# Matching a wanted density in ZnS (P6_3mc) by changing the biaxial strain in the (0001) plane

The task is to find the biaxial strain in the (0001) plane at which ZnS (P6_3mc) has a density of 4.163 g/cm³, within 0.009 g/cm³. I use PET-OMAD-S calculations in UPET 0.3.1 for it. The available runs cover -1.6, -0.8, 0, +0.8 and +1.6 %, with nothing in between.

The first result, at -1.6 %, is 4.303 g/cm³. The value so far is too high. Since stretching a crystal usually lowers its density, I move to 0 %, which gives 4.209 g/cm³. The linear estimate from the last two runs puts the target at about +0.78 %. At +0.8 %, the closest setting I can use, the value is 4.162 g/cm³. That is within the tolerance, and the search stops here.